There are 12 crystals of space group I4/mmm that contain bromine to choose from. We look for one with a bulk modulus of 23.1 GPa, within 0.8 GPa. The bulk modulus is calculated with PET-MAD-S 1.6 in UPET 0.3.1, one candidate at a time.

Earlier calculations give the formation energy of every candidate. These values are listed below.

```
candidate    formation energy (eV/atom)
Cu3Br4F2                        -0.8462
Li3AuBr4                        -1.3531
ZnCd2Br4F2                      -1.4234
Na4MgTe2Br2                     -1.3327
Li4AgBr5                        -1.5791
Ca3Br4F2                        -2.8266
Zn2CdBr4F2                      -1.4560
K2Na3Br5                        -1.9533
Na4LiBr5                        -1.8807
Cd3Br4F2                        -1.4422
Zn3Br4F2                        -1.4382
K3Na2Br5                        -1.9848
```

Earlier data on crystals of space group I4/mmm that contain bromine help here. In these, the bulk modulus is mostly higher where the formation energy is higher. This tells us which candidate to try.

Ca3Br4F2 is calculated first. Its bulk modulus is 21.7 GPa. The result is below the target. The next candidate should have a higher formation energy. We take K2Na3Br5, whose formation energy is -1.9533 eV/atom. It gives 18.8 GPa. The result for K2Na3Br5 moved away from the target. This goes against the rule of thumb. So the formation energy is not all that counts. We continue the search. We are below the target. Next is Na4LiBr5, with a higher formation energy of -1.8807 eV/atom. Its result is 23.0 GPa. The value agrees with 23.1 GPa within the tolerance. So this crystal is the one we wanted.